# Screening crystals that contain molybdenum by minimum direct gap

Which of 9 crystals that contain molybdenum has a minimum direct gap of 1.37 eV, within 0.02 eV? We calculate the minimum direct gap one candidate at a time with r2SCAN+rVV10 in VASP. Before these calculations, PBE+D3(BJ) relaxes the crystal structures.

The mean atomic mass is known beforehand for every candidate, as the table shows.

| candidate | structure | mean atomic mass (u) |
|---|---|---|
| MoSe2 | P6_3/mmc | 84.63 |
| W2MoSe2S4 | Cm | 83.31 |
| Mo4Se7S | Pm | 80.72 |
| WMoSeS3 | Pm | 75.82 |
| WMoS4 | R3m | 68.01 |
| MoTeS | P6_3mc | 85.20 |
| Mo2TeS3 | P2_1/m | 69.28 |
| W3MoSe8 | Pmm2 | 106.60 |
| MoSeS | P-3m1 | 68.99 |

Among crystals that contain molybdenum, a higher mean atomic mass mostly goes with a smaller minimum direct gap, according to earlier results. This guides our choice of candidates. The search begins with W2MoSe2S4 and obtains 1.55 eV. That is too high, so we take a crystal with a higher mean atomic mass: MoTeS, with 85.20 u. It gives 1.45 eV. We need a higher mean atomic mass and take W3MoSe8, with 106.60 u. It returns 1.19 eV. After three runs, the search stops short of the target of 1.37 eV. Together, the rule and the results place the mean atomic mass between 85.20 u and 106.60 u, but no untried candidate lies in that interval. MoTeS comes closest, at 1.45 eV.